We screened 8 crystals of space group F222 that contain germanium for a density of 7.908 g/cm³, within 0.080 g/cm³, by calculating one candidate at a time with PBEsol in VASP. The previously known mean atomic mass of the candidates is tabulated below.

| candidate | mean atomic mass (u) |
|---|---|
| TiMoSi2Ge2 | 57.54 |
| TiVSi2Ge2 | 50.04 |
| TiTaSi2Ge2 | 71.71 |
| HfSiGe | 93.07 |
| ZrVGe4 | 72.11 |
| TiNbSi2Ge2 | 57.03 |
| TiWSi2Ge2 | 72.19 |
| ScVGe4 | 64.40 |

For crystals of space group F222 that contain germanium, earlier results indicated that the density was mostly higher when the mean atomic mass was higher. The choice of candidates followed this trend.

For TiVSi2Ge2, calculated first, the density came out as 5.954 g/cm³.

The value lay below the target, and the search moved to a higher mean atomic mass. The candidate TiWSi2Ge2, with a mean atomic mass of 72.19 u, gave 8.335 g/cm³.

A linear estimate from the last two results indicated a mean atomic mass of about 68.22 u. The nearest remaining candidate, TiTaSi2Ge2 (71.71 u), yielded 8.020 g/cm³.

The value lay above the target, and the search moved to a lower mean atomic mass. The candidate ScVGe4, with a mean atomic mass of 64.40 u, gave 6.751 g/cm³.

The search terminated after four runs without identifying the wanted crystal. Its mean atomic mass was constrained by the results and the guiding rule to lie between 64.40 u and 71.71 u, yet the untried candidates all lay outside this range. The result closest to it was 8.020 g/cm³, obtained for TiTaSi2Ge2.